Goal: one of 12 crystals of space group C2/m with a minimum direct gap of 2.659 eV, within 0.100 eV. Candidates are calculated singly with PBEsol in the unnamed code. I list below the known formation energy of the candidates, as obtained in earlier calculations.

| candidate | formation energy (eV/atom) |
|---|---|
| YSc2In2N5 | -1.09 |
| Y2C3N6 | -0.84 |
| ScInCu2O4 | -1.76 |
| Sr2MgB2Se6 | -0.93 |
| MgTiO3 | -2.98 |
| SnSiO4 | -2.05 |
| Y3InN4 | -1.33 |
| Al2O3 | -3.06 |
| Sr2MgB2O6 | -2.88 |
| ZrGeO4 | -2.52 |
| Sr2MgB2S6 | -1.24 |
| Sc2Se3 | -1.67 |

Earlier results for crystals of space group C2/m show that those with a higher formation energy mostly have a smaller value of minimum direct gap. I use this to choose the next candidate. My first run is for Sr2MgB2S6, and the result is 1.638 eV. Too low, so I move to a lower formation energy and pick ScInCu2O4 (-1.76 eV/atom). The result is 1.260 eV. The rule of thumb fails for ScInCu2O4: its result is further from the target. So the formation energy does not settle it, and I keep searching. Since the value is too low, the next choice is ZrGeO4, whose formation energy is lower at -2.52 eV/atom. The result is 3.759 eV. The straight line through the last two results crosses the target at a formation energy near -2.19 eV/atom. The nearest candidate still open is SnSiO4, with -2.05 eV/atom, and its result is 2.701 eV. With this crystal the search is complete after four runs.